## Which of the crystals with the zinc-blende structure has the required longitudinal speed of sound?

Among 12 crystals with the zinc-blende structure, which one has a longitudinal speed of sound equal to 2.95 km/s, to within 0.20 km/s? We answer this by calculating the longitudinal speed of sound of candidates in turn, using PET-MAD-S 1.6 in UPET. For each candidate the volume per atom has been calculated before, and the values are listed in the table.

```json
[
  {"candidate": "ZnO", "volume per atom (Å³)": 11.79},
  {"candidate": "ZnTe", "volume per atom (Å³)": 28.51},
  {"candidate": "ZnSe", "volume per atom (Å³)": 22.73},
  {"candidate": "HgTe", "volume per atom (Å³)": 35.60},
  {"candidate": "HgSe", "volume per atom (Å³)": 29.81},
  {"candidate": "GaN", "volume per atom (Å³)": 11.37},
  {"candidate": "BeSe", "volume per atom (Å³)": 17.21},
  {"candidate": "HgS", "volume per atom (Å³)": 26.15},
  {"candidate": "CuBr", "volume per atom (Å³)": 22.52},
  {"candidate": "ZnS", "volume per atom (Å³)": 19.58},
  {"candidate": "AlAs", "volume per atom (Å³)": 22.93},
  {"candidate": "AlP", "volume per atom (Å³)": 20.52}
]
```

For crystals with the zinc-blende structure, earlier results indicate that the longitudinal speed of sound is mostly lower where the volume per atom is larger. We let this steer the search. Starting with CuBr, the calculation gives 3.57 km/s. The result is above the target. The next candidate should have a larger volume per atom, and HgS, at 26.15 Å³, gives 3.06 km/s. That matches the target of 2.95 km/s, so this crystal is the one sought.